### Matching a target elastic constant C11 within crystals that contain aluminium

Among 12 crystals that contain aluminium, one with an elastic constant C11 of 166.6 GPa is sought. The tolerance is 8.0 GPa. Calculations use MACE-MPA-0 in MACE and cover one candidate per run. Input data: the formation energy of each candidate, from earlier calculations.

| candidate | structure | formation energy (eV/atom) |
|---|---|---|
| TiNbAl2 | Heusler | −0.147 |
| Ce2AlRuO6 | P4/mmm | −2.663 |
| Al3P2N | P3m1 | −0.647 |
| HfAl3 | Cu3Au type | −0.379 |
| NbAlTe2 | P-3m1 | −0.120 |
| Ti3AlRh4 | Im-3m | −0.835 |
| Ti2Cr2AlN3 | P6_3mc | −0.942 |
| ZnAlAu | half-Heusler | −0.277 |
| Al3NiPt4 | P3m1 | −0.625 |
| LuScAl2O6 | P3m1 | −3.275 |
| Ti2Al5Ru | P4/mmm | −0.376 |
| AlGaSe3 | R3c | −0.578 |

The choice of candidates relies on earlier results for crystals that contain aluminium. There, the elastic constant C11 mostly falls as the formation energy rises. Those with a higher formation energy mostly have a lower elastic constant C11. The first calculation is for HfAl3. The result is 182.6 GPa. The value lies above the target. So the next candidate should have a higher formation energy. TiNbAl2 is chosen, at −0.147 eV/atom. Its result is 10.8 GPa. Linear estimate: formation energy of about −0.357 eV/atom. Nearest remaining candidate: Ti2Al5Ru, at −0.376 eV/atom. Result: 174.2 GPa. This is the crystal looked for. The search concludes.